### Looking through crystals that contain tellurium for a set value of volume per atom

We are looking for a crystal with a volume per atom of 27.143 Å³, give or take 0.500 Å³, among 14 crystals that contain tellurium. Each candidate is calculated in turn with PBE, using GPAW.

For guidance, the known mean atomic mass of each candidate:

| candidate | structure | mean atomic mass (u) |
|---|---|---|
| Zn5HgTe3S3 | P3m1 | 83.9 |
| InGeSnSb3Te8 | Pm | 120.9 |
| TlMo3Te3 | P6_3/m | 125.0 |
| MnCdTe2 | I-42d | 105.6 |
| LuFeTe3 | cubic perovskite | 122.7 |
| CoCu2SnTe4 | C2 | 101.9 |
| Mn2TeO | P3m1 | 63.4 |
| RuMoTe2Se2 | P2/m | 101.7 |
| CdPbTe2 | C2/m | 143.7 |
| ScInGeTe4 | I-4m2 | 106.1 |
| CaPbTe2 | P4/mmm | 125.6 |
| InTe2 | P-3m1 | 123.3 |
| ScInGeTe4 | Cccm | 106.1 |
| HfSiTe4 | Cmc2_1 | 119.5 |

Among crystals that contain tellurium, a higher mean atomic mass has mostly gone with a larger volume per atom in earlier results. The search uses this as a guide.

1. First up is Mn2TeO, which gives 19.178 Å³.
2. Below target, hence a candidate with a higher mean atomic mass: RuMoTe2Se2, with 101.7 u, giving 21.797 Å³.
3. As the result is below the target, the next candidate should have a higher mean atomic mass. TlMo3Te3, at 125.0 u, comes out at 26.908 Å³.

This crystal is the one sought, and the search ends.